Screening crystals that contain zinc by minimum direct gap

Goal: among 12 crystals that contain zinc, find one with a minimum direct gap of 1.65 eV, within 0.07 eV. Minimum direct gap is calculated one candidate at a time with TM in VASP. The table lists the known mean atomic mass of each candidate.

```
candidate	structure	mean atomic mass (u)
ZnS	wurtzite	48.72
Zn2InCuS4	I-42m	54.67
ZnO	rock salt	40.69
ZnS	P6_3mc	48.72
Zn3CdSe4	P-4m2	78.05
Zn2GaCuS4	I-42m	49.03
ZnGeSb2	I-42d	95.38
TiZnGaIr	F-43m	93.80
ZnS	zinc blende	48.72
Mg3ZnTe4	P-43m	81.09
ZnGeP2	I-42d	49.99
ZnGeAs2	I-42d	71.96
```

Among crystals that contain zinc, earlier results link a higher mean atomic mass to a smaller minimum direct gap in most cases. The search uses this to pick the next candidate. The first crystal calculated is Mg3ZnTe4, with a minimum direct gap of 2.19 eV. Result too high. Next candidate ZnGeSb2, mean atomic mass 95.38 u, higher than before. Result 0.20 eV. Result too low. Next candidate TiZnGaIr, mean atomic mass 93.80 u, lower than before. Result 0.68 eV. After three runs, the search stops here. The trend in the results and the search rule place the wanted mean atomic mass between 81.09 u and 93.80 u, and no untried crystal has a value there. The nearest was Mg3ZnTe4's, at 2.19 eV.